The search runs over 12 crystals with the rock-salt structure. The target maximum zone-centre phonon frequency without LO shift is 92.8 cm⁻¹, within 10.0 cm⁻¹. One candidate at a time gets a PET-MAD-S 1.6 calculation in UPET.

First, the known values. Earlier calculations give each candidate's mean nearest-neighbour distance, as listed here.

```
candidate  mean nearest-neighbour distance (Å)
ScS                                       2.61
InAs                                      2.84
CsF                                       3.01
NaF                                       2.30
MgO                                       2.10
HfC                                       2.32
GaN                                       2.11
LaBi                                      3.33
ZnS                                       2.53
RbF                                       2.81
YTe                                       3.08
KF                                        2.66
```

Among crystals with the rock-salt structure, earlier results link the two properties. A larger mean nearest-neighbour distance mostly comes with a lower maximum zone-centre phonon frequency without LO shift. That guides the next choice.

We start with NaF. The result is 268.5 cm⁻¹. The value is above the target. Next comes a crystal with a larger mean nearest-neighbour distance: InAs, at 2.84 Å. Its result is 104.8 cm⁻¹. Above target. We go to CsF, with its larger mean nearest-neighbour distance of 3.01 Å, and get 127.7 cm⁻¹. The result for CsF moved away from the target. That goes against the rule of thumb. So the mean nearest-neighbour distance is not all that matters. To bring the value down, we move to YTe, which has a larger mean nearest-neighbour distance (3.08 Å). Its result is 169.0 cm⁻¹. The rule of thumb fails for YTe. Its result is further from the target. The mean nearest-neighbour distance is only part of the picture. As the result is too high, LaBi is calculated next, its mean nearest-neighbour distance of 3.33 Å being larger. It yields 91.3 cm⁻¹. This is close enough to 92.8 cm⁻¹. So this crystal is the one we wanted.